The target is a volume per atom of 17.36 Å³ for ScS (rock salt), with a tolerance of 0.03 Å³. The setting varied is share of Sc replaced by Mn, and each point is calculated with PET-OMat-S in UPET 0.3.1. Calculations are available only at 0, 25, 50 and 75 %.

At 0 %, the first calculation yields 17.80 Å³. Since the first run, at the extreme setting, came out too high, the search can only move in one direction. 25 % comes next and gives 17.61 Å³. A straight line through the last two results puts the target near 58 %. We run the nearest available setting, 50 %, and get 17.36 Å³. The value of 17.36 Å³ at 50 % is within tolerance, so the search stops after three runs.